The aim here is to find the biaxial strain in the (001) plane at which FeCoNiPt (Pmmm) has a mean nearest-neighbour distance of 2.56 Å, give or take 0.01 Å. Each run uses PW91 in SIESTA. For this, the options are -1.6, -0.8, 0, +0.8 and +1.6 %, with nothing outside that list.

The first run, at 0 %, gives 2.58 Å.

The value so far is too high. Since stretching a crystal usually moves its atoms apart, the next run uses -1.6 %, which gives 2.54 Å.

A linear estimate from the last two runs points to about -0.80 %. The closest setting we can use is -0.8 %, and it gives 2.56 Å.

This result is within tolerance, and the search is done.